At which biaxial strain in the (001) plane does the strain normal to the plane of W3Mo2 (Fmmm) reach -1.8 %, within 0.2 %? Calculations with PBEsol in VASP 6.6.1 answer this. The calculations can be done at -2, -1, +1 and +2 % only.

We start at +1 %. The result is -0.8 %.

The value so far is too high. It is known that a crystal that is stretched in a plane usually gets thinner across it. The next run therefore used +2 % and gave -1.7 %.

This is within the tolerance, and the search ends.